### Searching over biaxial strain in the (001) plane for a target in-plane stress in TiC (rock salt)

For TiC (rock salt), we look for the biaxial strain in the (001) plane that gives an in-plane stress of 4.4 GPa (within 1.0 GPa). Calculations with PBEsol in the unnamed plane-wave code will tell us. Keep in mind that we cannot pick any setting we like. Runs exist for -1.6, -0.8, +0.8 and +1.6 % and nothing else.

We begin with a run at +1.6 %. It returns 9.0 GPa. Physics tells us that more stretching needs more tensile stress. The value is too high, so we step to −0.8 %. The result is −5.1 GPa.

A linear estimate gives about +0.82 %. We pick +0.8 %, the closest available setting. The run gives 4.7 GPa. That meets the tolerance. No further runs are needed.

The runs above are summarised below. Read the table from top to bottom to follow the order of work.

```
strain (%)  in-plane stress (GPa)
1.6                           9.0
−0.8                         −5.1
0.8                           4.7
```